Finding the biaxial strain in the (010) plane at which Nb2O5 (C2/m) reaches a target band gap

The aim was to find the biaxial strain in the (010) plane that brings the band gap of Nb2O5 (C2/m) to 4.028 eV, within a tolerance of 0.020 eV, on the basis of HSE06 calculations carried out in VASP 6.6.1. Runs can be carried out only at -2, -1, 0, +1 and +2 %, with no intermediate settings.

The first run, at 0 %, gives 3.803 eV.

The result lies below the target. Because the direction of change is not yet known, a second run at -2 % was performed, which gives 3.597 eV.

A straight line through the last two runs reaches the target at about +2.2 %. The nearest available setting is +2 %, which gives 4.031 eV.

This agrees with the target of 4.028 eV within the tolerance, and the search therefore ends here.